Using ABINIT 10.8.3 with G0W0@LDA, a series of runs is made to locate the strain along [001] under uniaxial stress at which the minimum direct gap of BaTiO3 (P4mm) matches 3.971 eV to within 0.005 eV. The crystal structures were relaxed beforehand with PBE, a different method from the one used for the values here. The available runs are restricted to -0.5, 0, +0.5 and +1 %.

The first run, at +1 %, gives 4.002 eV. Next is 0 %, which gives 3.938 eV. It was chosen because the first run, at an extreme of the range, gave a value above the target, so only one side of the range was left to search. Fitting a straight line to the last two results puts the target at roughly +0.52 %. The closest setting that can be used is +0.5 %, and it gives 3.971 eV. This is within tolerance of the target, so the search ends here.